### Search over share of Ta replaced by Nb for a chosen lattice parameter c of TaCr2 (P6_3/mmc)

Calculations with r2SCAN in the unnamed code were used to find at which share of Ta replaced by Nb the lattice parameter c of TaCr2 (P6_3/mmc) came to 8.008 Å, within 0.001 Å. Calculations could be carried out only at 0, 25, 50, 75 and 100 %.

Starting at 100 %, the calculation returned 8.024 Å. At the outermost setting, the first run had returned a value above the target. The search continued on the one remaining side with 50 %, which gave 8.008 Å. With 8.008 Å at 50 %, the target of 8.008 Å was met after two runs.